### Thickness of a hydrogen-capped film with (110) faces required for a target minimum direct gap in SiC (zinc blende)

For SiC (zinc blende), the thickness of a hydrogen-capped film with (110) faces that gives a minimum direct gap of 2.397 eV within 0.040 eV is determined with LDA, using SIESTA 5.4.2. Only the settings 4.6, 6.2, 7.7 and 9.2 Å are available for runs.

A value of 1.976 eV results from the initial run at 9.2 Å. The first run was made at one end of the available settings, and its value was too low. Only settings on one side remain, so 6.2 Å was run next. It gave 2.420 eV. With this, 2.397 eV is reached within the tolerance, and no further setting is tried.